The question for PbTiO3 (Amm2) is at which biaxial strain in the (001) plane its volume per atom reaches 12.744 Å³, within 0.030 Å³. We answer it with PBE calculations in Quantum ESPRESSO 7.5. The settings available for runs are -2, -1, 0, +1 and +2 %, and only those.

Our first run is at +2 %. It comes out at 13.432 Å³. So far the result is too high. We know that stretching a crystal usually gives it more volume, so that points to 0 % as the next setting. It gives 13.059 Å³. From the last two runs, a linear estimate lands at about -1.7 %. The closest setting we can use is -2 %. Result: 12.744 Å³. That result is within the tolerance, which wraps up the search after three runs.